The question is which pressure brings the lattice parameter a of GaCuO2 (R3m) to 3.240 Å, within 0.002 Å. Calculations with SevenNet-l3i5 in SevenNet answer it. The set of possible settings is limited to 0, 1.5, 3 and 6 GPa.

The first run, at 1.5 GPa, gives 3.253 Å. So far the result is too high. Since pressure usually shortens the lattice parameters, the next setting is 6 GPa. It gave 3.222 Å. A straight line through the last two results points to roughly 3.4 GPa. The next run uses 3 GPa, the nearest setting. It yields 3.241 Å. The result lies within the tolerance. No further runs are needed.